### Volume per atom of Al2Cu (I4/mcm) as a function of biaxial strain in the (100) plane

At which biaxial strain in the (100) plane does the volume per atom of Al2Cu (I4/mcm) reach 14.18 Å³, within 0.04 Å³? We answer this with r2SCAN calculations in the unnamed plane-wave code. Runs are only possible at the settings -2.4, -1.2, 0, +1.2 and +2.4 %.

The first run, at 0 %, gives 14.40 Å³. The current result is too high, and stretching a crystal usually gives it more volume. The search therefore moves to −1.2 % and obtains 14.17 Å³. This is within the tolerance, so the search ends. By interpolation, the setting for exactly 14.18 Å³ is about −1.15 %.